Task: find the strain along [11-20] under uniaxial stress at which the transverse strain of HfSiC2 (P6_3mc) reaches −0.9 %, within 0.1 %. Calculations with PBEsol in VASP answer this. Runs are possible only at -3, -1.5, +1.5 and +3 %.

The first run, at +1.5 %, gives −0.4 %. The value is too high. Since a crystal that is stretched in one direction usually shrinks across it, the next run uses +3 %, which gives −0.9 %. The target is met within the tolerance, which ends the search.